We calculate the volume per atom of ZrCu (Cm) with PET-OMAD-S in UPET at several values of the biaxial strain in the (100) plane, and stop when it reaches 16.789 Å³ within 0.020 Å³. We restrict the search to -2, -1, 0, +1 and +2 %, since the setup allows runs at these settings only.

The first result is 16.868 Å³, at 0 %. The current value is too high, and stretching a crystal usually gives it more volume. The next run therefore uses −2 % and returns 16.669 Å³.

The last two runs define a straight line that meets the target at roughly −0.8 %. We take −1 %, the nearest available setting, and obtain 16.778 Å³. This falls within the tolerance, which completes the search in three runs.